In this section I try to find which of 11 films with (11-20) faces has a surface energy of 0.39 J/m² to within 0.04 J/m², calculating the surface energy of one candidate after another with PBE in the unnamed code. Earlier calculations provide the mean nearest-neighbour distance of all the candidates, and these values are collected in the following table.

```
candidate           crystal structure    film  mean nearest-neighbour distance (Å)
MgTiO3(11-20)                     R-3  10.2 Å                                1.894
GePb4C3(11-20)                   P3m1   3.9 Å                                2.267
ZnNiSe2(11-20)                   R-3m   3.6 Å                                2.332
MgZnO2(11-20)                    P3m1   4.9 Å                                1.922
CdPbTeS(11-20)                    R3m   6.4 Å                                2.693
Ba2N(11-20)                      R-3m   6.0 Å                                2.486
Si3Ge2Sn2C3(11-20)                R3m   3.6 Å                                1.999
AlInSbAs(11-20)                  P3m1  10.9 Å                                2.568
In2PN(11-20)                     P3m1   5.8 Å                                2.236
ZnS(11-20)                   wurtzite   7.7 Å                                2.290
Nb4PC2S(11-20)                  P-6m2   5.0 Å                                2.238
```

Among films with (11-20) faces, previous results suggest that when the mean nearest-neighbour distance is larger, the surface energy is mostly lower, so this relation was used to select candidates.

1. The first candidate is Ba2N(11-20), whose surface energy comes out as 0.31 J/m².
2. Because the last result is too low, ZnNiSe2(11-20) was taken next, as its mean nearest-neighbour distance of 2.332 Å is smaller, and the calculation gives 0.31 J/m².
3. The value is below the target, so the search moves to a candidate with a smaller mean nearest-neighbour distance. This is ZnS(11-20), whose mean nearest-neighbour distance is 2.290 Å, and it gives 0.36 J/m².

This is close enough to the target of 0.39 J/m², so this crystal is the one that was sought, found after three runs.